## Screening crystals of space group R3m by density

Which of these 14 crystals of space group R3m has a density of 6.44 g/cm³, within 0.20 g/cm³? I calculate the density one candidate at a time, with PBEsol in VASP 6.6.1.

The table gives the known mean atomic mass of every candidate.

```
candidate   mean atomic mass (u)
ZnCoTe2                    94.88
Si8Pb5C                    90.91
Ga4In3Sb7                 105.41
SrCaTi2O6                  31.94
HfSnPb2O6                  80.76
Be3HgSe2S2                 56.21
CaTi2PbO6                  43.90
Ga2In2AsP3                 67.12
CaSnO3                     41.36
YSc3Al3N7                  28.77
Ta3NbC3                    95.97
NbAg3TeS3                  80.04
CuSbSeO                    70.07
Co2NiPd2                   77.88
```

My choice follows earlier results for crystals of space group R3m, in which the density is mostly higher where the mean atomic mass is higher.

The first calculation, for Si8Pb5C, gives 6.89 g/cm³. Too high. Moving to a lower mean atomic mass, the next choice is HfSnPb2O6 (80.76 u), which yields 9.65 g/cm³. The rule of thumb fails for HfSnPb2O6: its result moved away from the target. The mean atomic mass alone is not enough. I continue. Being too high, the value points to a lower mean atomic mass. Accordingly, CaTi2PbO6 (43.90 u) is calculated next, giving 6.12 g/cm³. Too low a result was obtained, and the next candidate, Be3HgSe2S2, was picked for its higher mean atomic mass of 56.21 u. Its result is 5.20 g/cm³. The result for Be3HgSe2S2 moved away from the target, against the rule of thumb. So the mean atomic mass is not all that counts. I continue. Being too low, this pointed to a crystal with a higher mean atomic mass. The choice was CuSbSeO, with 70.07 u, and it gave 6.44 g/cm³. This crystal fits, which ends the search.